Among 8 crystals of space group P2_1/m, we search for one with a minimum direct gap of 1.2 eV within 0.1 eV. Candidates are computed one by one using rev-vdW-DF2 in Quantum ESPRESSO.

Previously calculated values of the mean nearest-neighbour distance for all candidates are collected in the table that follows.

```
candidate  mean nearest-neighbour distance (Å)
HfS3                                     2.349
Pb3TeO6                                  2.069
Mo2Te3Se                                 2.636
Ge4TeSe3                                 2.591
GeBiSbTe4                                2.989
Pb3SeO6                                  1.971
Pb3SO6                                   1.883
Ge4Te2SeS                                2.665
```

Guided by earlier results for crystals of space group P2_1/m, in which a larger mean nearest-neighbour distance mostly accompanies a smaller minimum direct gap, the search picks candidates accordingly. Starting with Ge4TeSe3 yields 0.5 eV. Next is HfS3, whose mean nearest-neighbour distance of 2.349 Å is smaller. Its result is 1.2 eV. With this, the crystal sought is found after two runs.